At which pressure does the mean nearest-neighbour distance of Mg2Ge (antifluorite) reach 2.7176 Å, within 0.0010 Å? We answer this with calculations using LDA in SIESTA. Only a fixed set of settings is available. These are 0, 0.5, 1 and 1.5 GPa.

We start at 0 GPa. The result is 2.7397 Å. So far the result is too high. Since pressure usually brings the atoms closer together, we move to 1 GPa. The result is 2.7246 Å. A linear estimate from the last two runs points to about 1.46 GPa. We take the nearest setting, 1.5 GPa. The result is 2.7175 Å. The result agrees with 2.7176 Å within the tolerance. The search ends after three runs.